This search looks for the thickness of a film with (11-20) faces that gives Al2SbP (P3m1) a mean nearest-neighbour distance of 2.4268 Å, to within 0.0008 Å. Each run is a PBEsol calculation in the unnamed plane-wave code. The possible settings are 6.1, 10.2, 14.3 and 18.4 Å. Values between them were not calculated.

A first calculation at 18.4 Å yields 2.4313 Å. A result that is too high at an extreme setting leaves settings on one side only. The search therefore continued with 10.2 Å. This run gave 2.4194 Å.

The results at 10.2 Å and 18.4 Å lie on either side of the target. So 14.3 Å is tried next. It gives 2.4267 Å. This is close enough to the target. The search took three runs in all.